The question is which pressure brings the change in volume per atom of LuNbO4 (P-4m2) to -8.99 %, within 0.30 %. It is answered by PBE calculations carried out with Quantum ESPRESSO. Runs are available at 5, 10, 15 and 20 GPa and at no intermediate or further settings.

Starting at 15 GPa, the calculated value is -7.33 %. The first value exceeds the target. To find which way to go, 20 GPa is tried next, which gives -9.18 %. Since this is close enough to -8.99 %, the search is complete. The interpolated setting that gives exactly -8.99 % is about 19.49 GPa.